**A search over crystals that contain indium for a given band gap**

Using PBE in Quantum ESPRESSO, the band gap of 11 crystals that contain indium is calculated one at a time until one comes to 0.25 eV, within 0.06 eV.

For reference, these are the mean nearest-neighbour distances of the candidates, known from earlier calculations:

| candidate | structure | mean nearest-neighbour distance (Å) |
|---|---|---|
| AlIn3N4 | P3m1 | 2.068 |
| Hf2InS3 | P-3m1 | 2.723 |
| GaIn4As3P2 | Imm2 | 2.585 |
| In2SbP | Pmm2 | 2.692 |
| TaInO4 | Cmmm | 2.021 |
| In3Ni2Au | Cmmm | 2.693 |
| Al3InSb4 | Pmm2 | 2.712 |
| Al2Ga2InAs2P3 | Cm | 2.419 |
| AlIn4As2P3 | R3m | 2.538 |
| In2Ag | P-3m1 | 2.943 |
| Al2Ga2InAsP4 | Cm | 2.406 |

Among crystals that contain indium, a larger mean nearest-neighbour distance has mostly gone with a smaller band gap in earlier results. That helped decide which candidate to try. Starting with GaIn4As3P2, the result was 0.00 eV. The result lies below the target. The next candidate was AlIn4As2P3, with a smaller mean nearest-neighbour distance of 2.538 Å, and it gave 0.23 eV. Since that is close enough to 0.25 eV, this crystal is the one the search was meant to find, and the search ends after two runs.